# Locating the strain along [110] under uniaxial stress at which TiVZn6 (P4/mmm) reached the desired volume per atom

For TiVZn6 (P4/mmm), the aim was to find the strain along [110] under uniaxial stress at which the volume per atom came to 14.61 Å³, to within 0.01 Å³. This was done by calculations with PBE, using the unnamed code. Only the settings 0, +0.5, +1 and +1.5 % were open to calculation.

The value obtained in the first run, at 0 %, was 14.52 Å³. The value obtained so far was too low. Since stretching a crystal usually gives it more volume, the next run used +0.5 %, which gave 14.55 Å³. A linear estimate from the last two runs placed the target near +1.50 %. The run was made at the nearest available setting, +1.5 %, and gave 14.61 Å³. The result was therefore close enough to the target of 14.61 Å³, and no further runs were made.